Finding the biaxial strain in the (11-20) plane that gives AlCuO2 (P6_3/mmc) the wanted mean nearest-neighbour distance

We want the biaxial strain in the (11-20) plane at which AlCuO2 (P6_3/mmc) has a mean nearest-neighbour distance of 1.8300 Å, to within 0.0030 Å. To find it we run r2SCAN in the unnamed code at several settings. Only -3.6, -2.4, -1.2 and 0 % are available as settings for a run.

We start at 0 % and get 1.8716 Å.

Our last value was too high, and since stretching a crystal usually moves its atoms apart, we know where to look next. The run at -2.4 % gives 1.8283 Å.

This is within the tolerance, and the search is complete after two runs.

The setting that would give exactly 1.8300 Å lies, by interpolation, near -2.31 %.